**Finding the biaxial strain in the (0001) plane that gives Mo2TeSe2S (P3m1) a chosen mean nearest-neighbour distance**

Using rev-vdW-DF2 in VASP, we look for the biaxial strain in the (0001) plane at which Mo2TeSe2S (P3m1) reaches a mean nearest-neighbour distance of 2.5569 Å, allowing a deviation of 0.0010 Å. It is worth keeping in mind that the runs are limited to a fixed set of settings, namely 0, +1, +2 and +3 %.

A first calculation at 0 % yields 2.5345 Å.

Our current result is too low. We know from physics that stretching a crystal usually moves its atoms apart. This points to +2 % as the next setting, and the calculation gives 2.5491 Å.

A linear estimate based on the last two runs places the target at roughly +3.1 %. At +3 %, the closest setting we can use, the result is 2.5570 Å.

This result is close enough to the target of 2.5569 Å, and the search stops after three runs.

For reference, the runs described in this section are gathered below, listed in the order in which they were performed.

| strain (%) | mean nearest-neighbour distance (Å) |
|---|---|
| 0 | 2.5345 |
| 2 | 2.5491 |
| 3 | 2.5570 |